# Search over pressure for a chosen volume per atom of Cs4I3Br (Im-3m)

The aim was to find the pressure at which the volume per atom of Cs4I3Br (Im-3m) reached 42.8 Å³, within 0.6 Å³. Calculations with PBE in CP2K were used. Runs were possible only at 0, 1.5, 3 and 6 GPa.

Run 1 was made at 1.5 GPa and gave 44.2 Å³.

It is known that pressure lowers the volume per atom. Because the current value was too high, 6 GPa was chosen next. It gave 37.4 Å³.

A straight line through the last two runs reached the target at about 2.4 GPa. The nearest available setting, 3 GPa, gave 41.2 Å³.

Results for the neighbouring settings 1.5 GPa and 3 GPa fell on either side of 42.8 Å³, both outside the tolerance, so no setting was found. Interpolating linearly gave about 2.2 GPa. The closest run was 1.5 GPa, with 44.2 Å³.

All runs described above are listed below in the order in which they were made.

<table>
<tr><th>pressure (GPa)</th><th>volume per atom (Å³)</th></tr>
<tr><td>1.5</td><td>44.2</td></tr>
<tr><td>6</td><td>37.4</td></tr>
<tr><td>3</td><td>41.2</td></tr>
</table>